A search among crystals of space group Pnnm for a given minimum direct gap

We want to find, among 13 crystals of space group Pnnm, one whose minimum direct gap is 1.3 eV to within 0.2 eV. Each candidate is calculated in turn with HSE06 in VASP 6.6.1. The crystal structures used here had been relaxed beforehand with PBEsol.

We already have the mean atomic mass for all candidates, and it is listed here.

\begin{tabular}{lr}
\hline
candidate & mean atomic mass (u) \\
\hline
RuAs2 & 83.6 \\
CaCl2 & 37.0 \\
PtO2 & 75.7 \\
CaBr2 & 66.6 \\
RuP2 & 54.3 \\
OsSe2 & 116.1 \\
OsAs2 & 113.4 \\
FeSe2 & 71.3 \\
MgCl2 & 31.7 \\
CdCl2 & 61.1 \\
RuS2 & 55.1 \\
SrCl2 & 52.8 \\
OsP2 & 84.1 \\
\hline
\end{tabular}

For crystals of space group Pnnm, earlier results suggest that the mean atomic mass and the minimum direct gap mostly move in opposite directions, so those with a higher mean atomic mass tend to have a smaller minimum direct gap. This guides the choice.

The search begins with PtO2, at 2.3 eV. The target lies below this value. The next crystal should have a higher mean atomic mass, and OsP2, at 84.1 u, is chosen. Its result is 1.9 eV. Because the result is too high, we choose OsAs2 next, whose mean atomic mass of 113.4 u is higher. Its value is 1.6 eV. That is too high, so a crystal with a higher mean atomic mass is next: OsSe2, whose mean atomic mass is 116.1 u. It gives 1.2 eV. This crystal therefore fulfils the search, which ends after four runs.